The task is to find, among 12 crystals of 5 elements, a crystal with a Debye temperature of 251 K. The tolerance is 10 K. The calculations use MACE-MPA-0 in MACE 0.3.16, one candidate at a time. Earlier calculations give the mean nearest-neighbour distance of each candidate. The table lists them.

| candidate | structure | mean nearest-neighbour distance (Å) |
|---|---|---|
| YTaNbInO8 | P2 | 1.9853 |
| ScInSiSnO7 | P1 | 1.8371 |
| ZrHfTi2Cr2N6 | C2 | 2.0905 |
| BaSrHfGeO6 | F-43m | 2.1400 |
| Na2Ga2SiGe3O12 | P1 | 1.8108 |
| ZnAl2In2CdO8 | Imm2 | 2.0025 |
| Al2GaIn3Sb3As3 | Pm | 2.5989 |
| Ta3Nb4VC2N6 | Cm | 2.1839 |
| AlGa2In2SbAs4 | Cm | 2.5392 |
| MgZnH4Se2O10 | P-1 | 1.4899 |
| Al2Ga4Sb2AsP3 | Cm | 2.4463 |
| GaIn3SbAs2P | Pm | 2.5720 |

Earlier results for crystals of 5 elements show a pattern. Those with a larger mean nearest-neighbour distance mostly have a lower Debye temperature. This guides our choice among them. We start with Al2Ga4Sb2AsP3. The calculation gives 331 K. Since the result is too high, the next candidate has a larger mean nearest-neighbour distance. It is Al2GaIn3Sb3As3, whose mean nearest-neighbour distance is 2.5989 Å. The calculation gives 228 K. A linear estimate from the last two results points to a mean nearest-neighbour distance of about 2.5648 Å. The closest remaining candidate is GaIn3SbAs2P, with 2.5720 Å. Its result is 228 K. This is below the target. A smaller mean nearest-neighbour distance should help. AlGa2In2SbAs4 has a mean nearest-neighbour distance of 2.5392 Å, and its result is 249 K. This crystal meets the target within the tolerance. No further candidates are needed.